We want to know at what biaxial strain in the (11-20) plane the volume per atom of HfSiC2 (P3m1) comes to 13.01 Å³, give or take 0.01 Å³. To find out, we run PET-MAD-S 1.6 in UPET. You can pick from -1.5, -1, -0.5 and 0 %, and no other settings are possible for the runs.

At 0 %, our first calculation gives 13.10 Å³. It helps to remember that stretching a crystal usually gives it more volume. Our value is too high, so −1 % is the next setting on the right side, and it gives 12.93 Å³. A straight line through the last two runs reaches the target at about −0.53 %. The nearest setting available is −0.5 %, which gives 13.01 Å³. This value is close enough to the target, and we stop after three runs.